Which of these 13 crystals of space group Immm has a mean nearest-neighbour distance of 1.968 Å, to within 0.030 Å? To find out, we calculate the mean nearest-neighbour distance for one candidate at a time, using PBE in VASP 6.6.1.

The table below lists the mean atomic mass of each candidate, which is already known:

```
candidate  mean atomic mass (u)
Hf2NbSe6                 102.63
YSc2Sb3                   90.68
Hf3SiO8                   57.63
HfTi2CN2                  52.37
Co2PdSi6                  43.64
CoPd2Si6                  48.92
Nb2VN3                    46.46
Li2CuO2                   21.88
Mg2SnS3                   43.92
Sc6GaN7                   31.25
Zr3HfC3N                  62.78
Li2TiO3                   18.29
MgCd3F8                   42.79
```

Earlier results for crystals of space group Immm show that those with a higher mean atomic mass mostly have a larger mean nearest-neighbour distance as well. We can use this to guide our choice among the candidates.

We start with Co2PdSi6, whose mean nearest-neighbour distance comes out as 2.344 Å. To bring the value down, a crystal with a lower mean atomic mass is needed. Li2TiO3, with a mean atomic mass of 18.29 u, gives 1.990 Å. This lies close enough to 1.968 Å, so the search ends with this crystal after two runs.